### Among crystals that contain titanium: a crystal with a specified bulk modulus

Among 12 crystals that contain titanium, the task is to find a crystal whose bulk modulus is 307 GPa to within 7 GPa. The bulk modulus is calculated with PBEsol, in the unnamed code, candidate by candidate. The table sets out the mean nearest-neighbour distance of every candidate, as known from earlier calculations.

```
candidate,structure,mean nearest-neighbour distance (Å)
Ti2CoNi2Si4,P3m1,2.35
TiNbRu2,P4/mmm,2.65
TiTaSi3Ge,C2,2.55
Ti3NbCN3,Cm,2.11
ZrHfTi2N2,Amm2,2.13
Ti2Zn,P6_3/mmc,2.62
Ti3SiC2,P6_3/mmc,2.19
Ti4AlInC2,P-6m2,2.31
Ti2NbGe6,C222,2.65
Zr4Ti4CuAg3,I4mm,2.80
TiWN,R3m,2.08
TiW2B6,R-3m,1.94
```

Earlier results for crystals that contain titanium show that those with a larger mean nearest-neighbour distance mostly have a lower bulk modulus, which guides the choice.

A first calculation, for TiWN, gives 274 GPa. Too low, so the search moves to a smaller mean nearest-neighbour distance and takes TiW2B6, with 1.94 Å. The result is 303 GPa. The search ends with this crystal, which meets the target after two runs.